We have 8 crystals of four elements. We want one with an effective electron mass of 0.44 mₑ, give or take 0.04 mₑ. Each candidate is calculated separately with rSCAN in VASP.

The table below lists the minimum direct gap for each candidate. These values come from earlier calculations.

```
candidate	structure	minimum direct gap (eV)
Al2GaInSb4	R3m	0.36
MgZnW2O8	P2	3.44
BaSrZr2O6	Fm-3m	3.78
Al3InSbP3	Pmm2	1.24
Si2GeSnO8	Pmmm	3.21
BaSrZr2O6	R3m	3.80
BaZrAl2O6	P4/mmm	2.53
Cs2NaYBr6	Fm-3m	4.70
```

For crystals of four elements, a larger minimum direct gap mostly goes with a larger effective electron mass. That is what earlier results show. So it guides which candidate we pick.

Take MgZnW2O8 first. It gives 1.73 mₑ.

The result is too high, so the next minimum direct gap should be smaller. Al2GaInSb4 has 0.36 eV. It gives 0.05 mₑ.

A linear estimate from the last two points says the minimum direct gap should be about 1.08 eV. The closest remaining candidate is Al3InSbP3, with 1.24 eV. Its result is 0.30 mₑ.

Too low. We move to BaZrAl2O6, whose minimum direct gap is larger at 2.53 eV. That gives 0.65 mₑ.

Look at the window first. By our rule and the results, the minimum direct gap we want sits between 1.24 eV and 2.53 eV. Now look at what is left to try. Nothing untried lands between those two values. The nearest result came from Al3InSbP3, with 0.30 mₑ.